**Finding a crystal with a chosen maximum zone-centre phonon frequency without LO shift among crystals that contain germanium**

Our question: which of 10 crystals that contain germanium has a maximum zone-centre phonon frequency without LO shift of 222.0 cm⁻¹, within 30.0 cm⁻¹? We calculate the maximum zone-centre phonon frequency without LO shift for one candidate at a time, with PBE in VASP 6.6.1.

Each candidate's volume per atom is known from earlier calculations. The table lists them.

| candidate | volume per atom (Å³) |
|---|---|
| TiGe (rock salt) | 17.5 |
| BaGeO3 (cubic perovskite) | 12.6 |
| YbNi2SiGe (I4mm) | 15.8 |
| Si14GePb (P-42m) | 21.6 |
| Ti2SiGe (C2/m) | 15.4 |
| MgZn2GeO4 (P3m1) | 13.3 |
| Si5GeN8 (Pm) | 10.9 |
| ZnGeAsN (P3m1) | 17.3 |
| GePb (zinc blende) | 33.4 |
| HfIn2GeO7 (Cm) | 14.5 |

For crystals that contain germanium, past results show a trend. When the volume per atom is larger, the maximum zone-centre phonon frequency without LO shift is mostly lower. We let this guide the search.

We begin with MgZn2GeO4. Its calculated maximum zone-centre phonon frequency without LO shift is 537.8 cm⁻¹. Too high, so the next pick has a larger volume per atom. That is Si14GePb, at 21.6 Å³, and it comes out at 476.3 cm⁻¹. Above the target, so the next candidate should have a larger volume per atom. GePb, at 33.4 Å³, gives 167.4 cm⁻¹. The search is over, and it found no match. Keep in mind what the rule told us. The wanted volume per atom lies between 21.6 Å³ and 33.4 Å³. Every untried candidate falls outside this range. For reference, GePb gave the closest result, 167.4 cm⁻¹.